## Finding the biaxial strain in the (0001) plane at which WS2 (P6_3/mmc) reaches a given minimum direct gap

The task is to find the biaxial strain in the (0001) plane that brings the minimum direct gap of WS2 (P6_3/mmc) to 1.626 eV, within 0.030 eV. Each run is a calculation with LDA (VWN) in FLEUR. Before these calculations, all structures were relaxed with PBE+D3(BJ). Only the settings -1.5, 0, +1.5 and +3 % can be computed. Values between them are not available.

We begin at 0 %. The result is 1.808 eV. The result lies too high. A single run cannot tell us the direction. A second run at +1.5 % gives 1.615 eV. That value falls within the tolerance, and the search stops here.